# Screening point defects in crystals that contain indium for a given defect formation energy

The goal is a crystal with a defect formation energy of 3.623 eV. A deviation of up to 0.200 eV is accepted. There are 10 point defects in crystals that contain indium to choose from. We calculate them one by one with PBE in Quantum ESPRESSO 7.5. The table below gives the outward shift of the neighbours of every candidate. These values come from earlier calculations.

```
candidate,crystal structure,defect,mean outward shift of neighbours (Å)
Mn2In2O7,Fd-3m,"Mn vacancy, cell of 43 atoms",0.33
In2Si2O7,C2/m,"Si-on-In antisite, cell of 33 atoms",-0.37
Hf2InC,P6_3/mmc,"C vacancy, cell of 31 atoms",0.07
AlGaIn2N4,P3m1,"N vacancy (next to 3 Al and 1 Ga), cell of 31 atoms",0.06
AlGa3In2N6,Cm,"Al-on-Ga antisite (site 2 of 3), cell of 36 atoms",-0.05
YScIn2N4,R-3m,"Y-on-Sc antisite, cell of 32 atoms",0.06
Sc7InN8,Cmmm,"N vacancy (site 4 of 4), cell of 31 atoms",0.08
In4SbAs2P,R3m,"As vacancy (site 2 of 2), cell of 31 atoms",-0.22
AlGa2InO6,R3,"In-on-Ga antisite (site 2 of 2), cell of 40 atoms",0.11
In2CdO4,spinel,"O vacancy, cell of 27 atoms",-0.08
```

Among point defects in crystals that contain indium, earlier results link a larger outward shift of the neighbours to a higher defect formation energy in most cases. This guides the search.

The C vacancy in Hf2InC is calculated first. It gives 3.381 eV. This lies below the target. We therefore try the N vacancy in Sc7InN8, whose outward shift of the neighbours is larger, at 0.08 Å. Its result is 3.551 eV. This crystal meets the target of 3.623 eV. No more candidates need testing.